## Finding the pressure that gives TiRu (CsCl type) a chosen Fermi velocity

Calculations with PBEsol+SOC in Elk are used to find out at which pressure the Fermi velocity of TiRu (CsCl type) equals 7.076 ×10⁵ m/s, within 0.010 ×10⁵ m/s. The atomic positions and cell shapes come from an earlier relaxation with PBEsol. Only the following settings are available for runs: 0, 2, 4 and 6 GPa.

Starting at 4 GPa, we find 7.015 ×10⁵ m/s. The value is below the target. With only one run we do not yet know the direction, so we try 6 GPa and obtain 7.080 ×10⁵ m/s. That is within the tolerance, and the search is complete. Interpolated between the runs, the value would equal 7.076 ×10⁵ m/s at roughly 5.88 GPa.